Setting the minimum direct gap of Ca2GeO4 (I4/mmm) through the biaxial strain in the (001) plane

Calculations with LDA in FLEUR are used to find at which biaxial strain in the (001) plane the minimum direct gap of Ca2GeO4 (I4/mmm) comes to 3.69 eV, within 0.01 eV. Structures were taken from an earlier relaxation with HSE06. Runs are possible only at -1.5, -0.75, 0, +0.75 and +1.5 %.

At 0 %, the first run gives 3.76 eV. The value is too high, and the direction is not yet known. A run at +1.5 % gives 3.62 eV. From a straight line through the last two points, the target lies at about +0.75 %. The run at +0.75 % gives 3.69 eV. This lies within the tolerance. The search stops here, after three runs.